**Finding the biaxial strain in the (0001) plane at which TaN (NiAs type) reaches a target maximum zone-centre phonon frequency without LO shift**

The question addressed here is which biaxial strain in the (0001) plane brings the maximum zone-centre phonon frequency without LO shift of TaN (NiAs type) to 536.39 cm⁻¹, to within 7.00 cm⁻¹, and it is answered by a series of r2SCAN calculations with VASP. The setup permits computations at -4.5, -3, -1.5 and 0 %, and no further settings are included in the series.

The first run, at 0 %, gives 517.20 cm⁻¹. The extreme setting used in the first run produced a value that was too low, which leaves only one side of the range open. The run with −1.5 % follows and gives 550.38 cm⁻¹. No setting reaches the target of 536.39 cm⁻¹ within the tolerance. The results for the neighbouring settings −1.5 % and 0 % lie on either side of it, and −1.5 %, with 550.38 cm⁻¹, is the closer one. A straight line through both results crosses the target at approximately −0.9 %.